**The volume per atom of crystals that contain potassium and the choice of one crystal to match a target**

The target was a volume per atom of 13.5 Å³, with a tolerance of 0.4 Å³, and the candidates were 11 crystals that contain potassium. Each run used PBE+U in VASP and covered a single candidate. The mean atomic mass of each candidate was already known and was listed in the table below.

```json
[
  {"candidate": "Rb2KNiO3 (P2_1/c)", "mean atomic mass (u)": 45.25},
  {"candidate": "RbK2Ni2F7 (I4/mmm)", "mean atomic mass (u)": 34.50},
  {"candidate": "K4NiCu3F12 (Im-3m)", "mean atomic mass (u)": 31.68},
  {"candidate": "KCoF4 (Amm2)", "mean atomic mass (u)": 29.00},
  {"candidate": "KCrSn3O8 (Cm)", "mean atomic mass (u)": 44.25},
  {"candidate": "K2FeSe2O6 (R-3m)", "mean atomic mass (u)": 35.27},
  {"candidate": "K2Fe3SnF12 (C2/m)", "mean atomic mass (u)": 32.91},
  {"candidate": "KNaCrO3 (C2/c)", "mean atomic mass (u)": 27.01},
  {"candidate": "CsKCoF5 (Cmcm)", "mean atomic mass (u)": 40.74},
  {"candidate": "Cs2KCrO3 (P2_13)", "mean atomic mass (u)": 57.84},
  {"candidate": "RbKFeO2 (P2_12_12_1)", "mean atomic mass (u)": 42.48}
]
```

Among crystals that contain potassium, earlier results showed that the volume per atom was mostly larger where the mean atomic mass was higher. The search followed this trend. We began with RbK2Ni2F7 and obtained 15.0 Å³. The last value exceeded the target, so K4NiCu3F12, with its lower mean atomic mass of 31.68 u, was calculated next, giving 13.6 Å³. The value was close enough to 13.5 Å³, and the search stopped with this crystal.